The task: among 11 crystals that contain germanium, find one with an effective hole mass of 0.052 mₑ, within 0.010 mₑ. Each candidate is calculated in turn with rSCAN in GPAW. All structures come from an earlier relaxation with rev-vdW-DF2.

The band gap of every candidate is known from earlier calculations. Here they are.

| candidate | band gap (eV) |
|---|---|
| Ge2BiSbTe5 (P3m1) | 0.40 |
| GeO (Pnma) | 1.61 |
| Ge2PBr (Pmn2_1) | 1.28 |
| Ge4Se3S (Pm) | 0.96 |
| Ge4TeSe2S (Pm) | 0.73 |
| Ge6Sn2Se5S3 (Pm) | 0.93 |
| Ge3SnSe4 (Pm) | 0.74 |
| Ge3I4Br2 (P-3m1) | 1.39 |
| ScGe2SbSe5 (P3m1) | 0.69 |
| Ge3SnS4 (Pm) | 1.11 |
| Ge4Te2SeS (Pm) | 0.41 |

Earlier results for crystals that contain germanium show a trend. Those with a larger band gap mostly have a larger effective hole mass. This guides the choice. For Ge6Sn2Se5S3, the first candidate, the calculation gives 0.342 mₑ. The value is above the target. Next is ScGe2SbSe5, with a smaller band gap of 0.69 eV. It gives 0.459 mₑ. The result for ScGe2SbSe5 moved away from the target. The rule of thumb failed here. Band gap is not all that counts. The search goes on. To bring the value down, the next crystal needed a smaller band gap. I took Ge2BiSbTe5, with 0.40 eV, and the result was 0.054 mₑ. It meets the tolerance. This crystal is the answer, found after three runs.